The task was to set the biaxial strain in the (0001) plane so that Ge4SeS7 (P3m1) had a mean nearest-neighbour distance of 2.4348 Å, within 0.0020 Å. Calculations with PBE+D3(BJ) in Quantum ESPRESSO 7.5 answered it. Runs were possible only at 0, +1, +2 and +3 %.

At 0 %, the first run gave 2.4310 Å.

So far the result was too low. It is known that stretching a crystal usually moves its atoms apart. That pointed to +1 % as the next setting. The run gave 2.4409 Å.

No setting met the tolerance. The target of 2.4348 Å lay between the results of two neighbouring settings, 0 % and +1 %. Of the two, 0 % came closer, with 2.4310 Å. Joining the two results by a straight line gave about +0.4 % for the target.